The maximum atomic spin moment of MnFeSeS (R3m) is to be brought to 3.260 μB, within 0.006 μB, by adjusting the biaxial strain in the (10-10) plane. Each setting is calculated with PBEsol using the unnamed plane-wave code. Calculations are available only at the following settings: -2.4, -1.2, 0, +1.2 and +2.4 %.

A first calculation at 0 % gives 3.332 μB. This is too high, and one run does not show which way to move, so a second run is made at −1.2 %. It gives 3.296 μB.

A linear estimate based on the last two runs gives about −2.4 %. Taking the nearest available setting, −2.4 %, the result is 3.260 μB. This value is acceptable, being within the tolerance, and the search concludes with three runs in all.